# Setting the density of GaGe2SbTe5 (P3m1) by varying the biaxial strain in the (0001) plane

The question is which biaxial strain in the (0001) plane gives GaGe2SbTe5 (P3m1) a density of 6.21 g/cm³, with a tolerance of 0.02 g/cm³. rev-vdW-DF2 calculations in Quantum ESPRESSO 7.5 settle it. Runs are restricted to -3, -1.5, 0, +1.5 and +3 %, and the search is confined to these settings.

Starting at 0 %, the result is 6.36 g/cm³. It is known that stretching a crystal usually lowers its density. Because the current value is too high, the next run used +1.5 % and obtained 6.28 g/cm³. Drawing a straight line through the last two results puts the target near +2.8 %. The run at +3 %, the nearest setting, gives 6.22 g/cm³. That result is within the tolerance, and the search stops after three runs.

Each run mentioned above appears in the table below, listed in the order it was made.

\begin{tabular}{lr}
\hline
strain (\%) & density (g/cm³) \\
\hline
0 & 6.36 \\
1.5 & 6.28 \\
3 & 6.22 \\
\hline
\end{tabular}